## Locating the biaxial strain in its plane at which GeSnBi4Te8 (single layer) attains a given electron affinity

Using PBE in CP2K, we determined the biaxial strain in its plane required for the electron affinity of GeSnBi4Te8 (single layer) to equal 4.75 eV within 0.03 eV. Runs are available at 0, +1.2, +2.4 and +3.6 % and at no other settings.

The first calculation, at +2.4 %, gave 4.67 eV.

The result lies below the target. To establish the trend, a second point was calculated at +3.6 %, giving 4.81 eV.

No setting met the tolerance. The target of 4.75 eV lies between the results for +2.4 % and +3.6 %, which are neighbouring settings, but neither result is close enough. The nearer of the two is +3.6 %, with 4.81 eV, and linear interpolation between them places the target at about +3.1 %.